### Finding the pressure that gives ReMoSe4 (P-6m2) a chosen mean nearest-neighbour distance

For ReMoSe4 (P-6m2), the mean nearest-neighbour distance should reach 2.523 Å, within 0.001 Å. The pressure needed is found with PBE+D3(BJ) in VASP 6.6.1. The choice is limited to 0, 1, 2 and 3 GPa, since runs are possible only there.

The search starts at 3 GPa, which gives 2.517 Å. The value so far is too low. Since pressure usually brings the atoms closer together, the next setting is 1 GPa, which gives 2.524 Å. This meets the target of 2.523 Å within the tolerance after two runs. By interpolation, the value 2.523 Å itself lies at about 1.29 GPa.